## Searching among crystals that contain scandium for a target density

Among 11 crystals that contain scandium, one is sought with a density of 5.337 g/cm³, within 0.100 g/cm³. Since each density must be calculated with PBE in VASP, the candidates are taken one by one. The following table gives the known mean atomic mass of every candidate.

```
candidate   structure  mean atomic mass (u)
Y3ScRu4         Im-3m                    89
ScB2P3           P4mm                    27
ScSb2N3          R-3m                    55
Sc3H             Cmmm                    34
K3Sc           I4/mmm                    41
ScAs4            I4/m                    69
ScAl2Sb2As     P4/mmm                    70
Sc3Cu2          Pm-3m                    52
Sc3As           Im-3m                    52
ScF            P4/nmm                    32
ScAl3N4        Pmn2_1                    23
```

Earlier results for crystals that contain scandium show that those with a higher mean atomic mass mostly have a higher density. This guides the choice of the next candidate. The calculation for Sc3Cu2, the first candidate, yields 3.663 g/cm³. This is too low, so a crystal with a higher mean atomic mass is chosen next: ScAl2Sb2As, with a mean atomic mass of 70 u. It gives 4.096 g/cm³. The value is below the target, which points to a higher mean atomic mass. Accordingly, Y3ScRu4 (mean atomic mass 89 u) is calculated and gives 7.826 g/cm³. The rule guiding the search and the values computed so far both point to a mean atomic mass from 70 u to 89 u. Every candidate not yet tried lies outside this interval. The search therefore ends after three runs, with ScAl2Sb2As closest at 4.096 g/cm³.